Among 11 crystals that contain gallium, a crystal with a band gap of 2.20 eV (tolerance 0.10 eV) was sought. Each candidate was calculated in turn with HSE06 in VASP. The geometries used were taken from prior relaxations with r2SCAN.

For all candidates, the mean atomic mass was available beforehand, as listed below.

| candidate | mean atomic mass (u) |
|---|---|
| Ga3In2Sb5 (I-4m2) | 104.8 |
| Mg2Al3GaO8 (R-3m) | 23.4 |
| GaCuS2 (I-42d) | 49.3 |
| GaInSb2 (P3m1) | 107.0 |
| Al3Ga5C6 (Pm) | 35.8 |
| ScGa3N4 (Pm) | 38.8 |
| Al5Ga2In3As10 (Pm) | 68.4 |
| GaIn3N4 (Cc) | 58.8 |
| Sc2GaInN4 (Cm) | 41.3 |
| GaInN2 (Pna2_1) | 53.1 |
| AlGa4In3As8 (Pm) | 78.1 |

Earlier results for crystals that contain gallium showed that those with a higher mean atomic mass mostly had a smaller band gap. This trend was used to choose the next candidate.

GaInN2 was calculated first. Its band gap came out at 1.75 eV.

Too low. The next candidate, Sc2GaInN4, had a lower mean atomic mass (41.3 u) and gave 2.59 eV.

A linear estimate from the last two results placed the target near a mean atomic mass of 46.8 u. The closest remaining candidate, GaCuS2 at 49.3 u, returned 2.18 eV.

The requirement was met, and no further crystals were examined.